### The mean nearest-neighbour distance of GaAs (zinc blende) as a function of share of As replaced by P: work so far

For GaAs (zinc blende), the task is to tune the share of As replaced by P until the mean nearest-neighbour distance is 2.355 Å, within 0.005 Å. Each setting is calculated with PBEsol in VASP. The setup allows runs at 0, 25, 50, 75 and 100 % only, and nothing in between.

At 50 %, the starting point, the result is 2.387 Å. This is too high. A single run says nothing about which way the value moves, so we tried 100 % as well and got 2.354 Å. That result falls inside the tolerance, and the search ends after two runs.